# Locating a prescribed minimum optical phonon frequency among crystals of space group Fmm2

Which of 15 crystals of space group Fmm2 has a minimum optical phonon frequency of 90.94 cm⁻¹, to within 3.00 cm⁻¹? To answer this, candidates are calculated one after another with MACE-MPA-0, using MACE 0.3.16.

The candidates and their bulk moduli, as known from earlier calculations, are summarised below.

<table>
<tr><th>candidate</th><th>bulk modulus (GPa)</th></tr>
<tr><td>Fe3NiB2</td><td>223.8</td></tr>
<tr><td>TiWMoSi6</td><td>222.2</td></tr>
<tr><td>TaNbWSi6</td><td>233.5</td></tr>
<tr><td>Al3InAg2</td><td>65.8</td></tr>
<tr><td>V3MoSi2</td><td>188.8</td></tr>
<tr><td>W5Si7Ge3</td><td>259.7</td></tr>
<tr><td>CdRh2Pb3</td><td>77.0</td></tr>
<tr><td>W5Si9Ge</td><td>297.9</td></tr>
<tr><td>Ta3Si4Ge2</td><td>164.3</td></tr>
<tr><td>CoNi2PtB2</td><td>259.1</td></tr>
<tr><td>Ta10SiGe5</td><td>247.1</td></tr>
<tr><td>Mo10Si3Ge3</td><td>240.3</td></tr>
<tr><td>Zn2Al3In</td><td>57.9</td></tr>
<tr><td>Mo3Si4Ge2</td><td>212.7</td></tr>
<tr><td>Ti2W2C3N</td><td>331.0</td></tr>
</table>

Among crystals of space group Fmm2, earlier results indicate that a higher bulk modulus mostly goes with a higher minimum optical phonon frequency. The selection of candidates is guided accordingly. The first candidate is TaNbWSi6, whose minimum optical phonon frequency comes out as 117.73 cm⁻¹. Because the result is too high, a candidate with a lower bulk modulus followed, namely Ta3Si4Ge2 with 164.3 GPa. The calculated value is 91.55 cm⁻¹. This identifies the crystal sought, and no further candidates need to be examined.